The task was to find which of 15 crystals of four elements has a maximum zone-centre phonon frequency without LO shift of 462 cm⁻¹, within 20 cm⁻¹. The maximum zone-centre phonon frequency without LO shift was calculated for one candidate at a time with r2SCAN+D3(BJ)-ATM in the unnamed code.

The volume per atom of each candidate was already known from earlier calculations and is listed below.

```
candidate   structure  volume per atom (Å³)
Zr2SiGeO8       I-4m2                11.318
MgCdSn2P4         I-4                24.956
NaLaZr2O6        Amm2                13.967
CaCdSn2P4         I-4                26.907
Hf2SiSnO8       I-4m2                11.887
YTaSi2O8        I-4m2                10.954
AlGaCu2S4       I-42m                18.230
La2YAl3O9       P-3m1                10.507
MgZn2Cd3O6       P31m                13.826
Al2InAsP2        P3m1                22.742
SiGeSn2O8       I-4m2                10.936
LaScAl2O6      P4/mmm                10.072
AlGa2As2P        P3m1                21.723
KLiNb2O6          R3m                12.658
Al2InSbP2        P3m1                24.742
```

For crystals of four elements, earlier results indicated that the maximum zone-centre phonon frequency without LO shift was mostly lower where the volume per atom was larger. The search made use of this.

YTaSi2O8 was calculated first. Its maximum zone-centre phonon frequency without LO shift came out at 1076 cm⁻¹. To bring the value down, a larger volume per atom was needed. MgCdSn2P4, at 24.956 Å³, was calculated and returned 370 cm⁻¹. A linear estimate from the last two results placed the target near a volume per atom of 23.131 Å³. The closest remaining candidate, Al2InAsP2 at 22.742 Å³, returned 441 cm⁻¹. By linear estimate, the target corresponded to a volume per atom of about 22.087 Å³. AlGa2As2P was the closest remaining match at 21.723 Å³ and gave 437 cm⁻¹. The rule of thumb failed for AlGa2As2P, whose result moved further from the target. The volume per atom was clearly not the only influence, and the search proceeded. To bring the value up, a smaller volume per atom was needed. AlGaCu2S4, at 18.230 Å³, was calculated and returned 453 cm⁻¹. This crystal fulfilled the target, 462 cm⁻¹, and the search ended after five runs.